Biaxial strain in the (0001) plane required for a target minimum direct gap in GaInS2 (P-6m2)

GaInS2 (P-6m2): the biaxial strain in the (0001) plane is sought at which the minimum direct gap equals 1.495 eV within 0.020 eV. Runs use HSE06@PBE in GPAW 26.7.0. Before these calculations, all structures had been relaxed with PBE+D3(BJ). Runs are available only at 0, +0.75, +1.5 and +2.25 %.

First run, at +2.25 %: 1.345 eV.

The first run used the setting at one end of the range, and its value came out too low. That leaves only the settings on one side, so +0.75 % is tried next. It gives 1.655 eV.

The last two runs, joined by a straight line, put the target near +1.52 %. The run at +1.5 %, the closest setting available, gives 1.500 eV.

The target was 1.495 eV. This result is within tolerance, and the search stops here.